Goal: find which of 9 crystals of space group P6/mmm comes to a maximum zone-centre phonon frequency without LO shift of 215.8 cm⁻¹, within 9.0 cm⁻¹. I ran PBE+D3(BJ) in CP2K 2026.2, one candidate after another.

The candidates, with their known mean atomic mass:

```
candidate  mean atomic mass (u)
LiCd2                     77.25
LiZn2                     45.90
SrAu2                    160.52
LiCu2                     44.68
Ag2Hg                    138.78
SrSi2                     47.93
Ag2Bi                    141.57
LiAu2                    133.63
LiAg2                     74.23
```

In earlier results for crystals of space group P6/mmm, the maximum zone-centre phonon frequency without LO shift is mostly lower when the mean atomic mass is higher. This trend guides the choice.

For LiZn2, the first one I calculated, the maximum zone-centre phonon frequency without LO shift is 322.8 cm⁻¹.

Above the target, so I went to a higher mean atomic mass. LiCd2 (77.25 u) gives 218.3 cm⁻¹.

That matches the target of 215.8 cm⁻¹ within the tolerance, so this crystal is the one, found after two runs.